The target is a minimum optical phonon frequency of 232.28 cm⁻¹, within 4.00 cm⁻¹, among 10 crystals of space group P-4m2. Each candidate is calculated in turn with PBEsol, using SIESTA.

For every candidate the mean atomic mass is already available:

| candidate | mean atomic mass (u) |
|---|---|
| MgZnS2 | 38.45 |
| ZnCdTe2 | 108.25 |
| Li2MnCoP2 | 31.62 |
| Hg2TeSe | 151.94 |
| Ga2AsP | 61.34 |
| Si3Pb | 72.86 |
| Cd2TeSe | 107.85 |
| GaInN2 | 53.14 |
| In2AsP | 83.88 |
| Al2AsP | 39.96 |

Earlier results for crystals of space group P-4m2 show that those with a higher mean atomic mass mostly have a lower minimum optical phonon frequency. This guides the choice among the candidates. A first calculation, for Al2AsP, yields 113.06 cm⁻¹. Since the result falls short of the target, Li2MnCoP2 follows, its mean atomic mass being lower at 31.62 u. The result is 232.55 cm⁻¹. With this result, the crystal sought has been found, and the search stops after two runs.